The aim is to establish, by PBE calculations in FLEUR MaX-R8.1, the thickness of a film with (001) faces at which the minimum direct gap of MgO (rock salt) equals 3.493 eV to within 0.010 eV. For this study, calculations are possible at 4.3, 6.4, 8.5 and 10.6 Å and at no other setting.

A first calculation at 8.5 Å yields 3.592 eV.

That is too high. To establish the direction, a second run at 6.4 Å was made, giving 3.492 eV.

This meets the target of 3.493 eV within tolerance. The search is complete after two runs.